# A search through crystals of three elements for a given maximum zone-centre phonon frequency without LO shift

Which of 12 crystals of three elements has a maximum zone-centre phonon frequency without LO shift of 163.67 cm⁻¹, within 40.00 cm⁻¹? We calculate the maximum zone-centre phonon frequency without LO shift for one candidate at a time. Each run uses PBE in VASP 6.6.1. Previous calculations provide the volume per atom for all candidates. They are listed in the following table.

| candidate | structure | volume per atom (Å³) |
|---|---|---|
| Cd2BiCl | P-6m2 | 33.511 |
| HfWO5 | I4mm | 19.578 |
| Ti3GeO8 | P-4m2 | 11.577 |
| Nb2CN | P-3m1 | 10.953 |
| AlCoAg | P3m1 | 14.521 |
| SnPbTe2 | R-3m | 34.181 |
| LaSc2N3 | P-3m1 | 13.683 |
| GaSbAs2 | R3m | 30.076 |
| YPdBi | half-Heusler | 25.397 |
| Cs4I3Br | Im-3m | 49.007 |
| ScHF2 | P4/mmm | 16.113 |
| HfVSi | half-Heusler | 19.468 |

The choice is guided by earlier results for crystals of three elements. In those, the volume per atom and the maximum zone-centre phonon frequency without LO shift mostly move in opposite directions. A larger volume per atom therefore points to a lower maximum zone-centre phonon frequency without LO shift.

The first candidate is Nb2CN. Its maximum zone-centre phonon frequency without LO shift comes out as 704.49 cm⁻¹. We are above the target. Next is YPdBi, with a larger volume per atom of 25.397 Å³. Its result is 151.38 cm⁻¹. This crystal meets the tolerance. The search ends after two runs.